This section identifies a crystal among 13 crystals that contain boron whose formation energy equals -2.035 eV/atom within 0.060 eV/atom. Each candidate is calculated in turn with PBE+D3(BJ) in CP2K 2026.2. The table below gives the mean nearest-neighbour distance of every candidate from earlier calculations.

| candidate | structure | mean nearest-neighbour distance (Å) |
|---|---|---|
| MgB2Cl8 | P-3m1 | 1.9180 |
| B2SbAs | P-4m2 | 2.1387 |
| GaBSbAs | R3m | 2.2326 |
| BPO4 | I222 | 1.5191 |
| SrAl2B2S7 | R32 | 1.9913 |
| GaBSbAs | Pmm2 | 2.2941 |
| AlBSb2 | P-4m2 | 2.4242 |
| GaB3P2N2 | Cm | 1.6360 |
| BN | zinc blende | 1.5630 |
| AlB7P8 | Imm2 | 1.8801 |
| Al4B4P7N | Cm | 1.9902 |
| InBSbAs | R3m | 2.2818 |
| Al3BSbAs3 | Ima2 | 2.2990 |

Among crystals that contain boron, earlier results indicate that the mean nearest-neighbour distance and the formation energy mostly rise together, with a larger mean nearest-neighbour distance pointing to a higher formation energy. This guides the search.

We start with AlBSb2 and obtain a formation energy of 0.321 eV/atom.

To bring the value down, we move to BPO4, which has a smaller mean nearest-neighbour distance (1.5191 Å). Its result is -2.021 eV/atom.

This crystal fulfils the criterion, which concludes the search.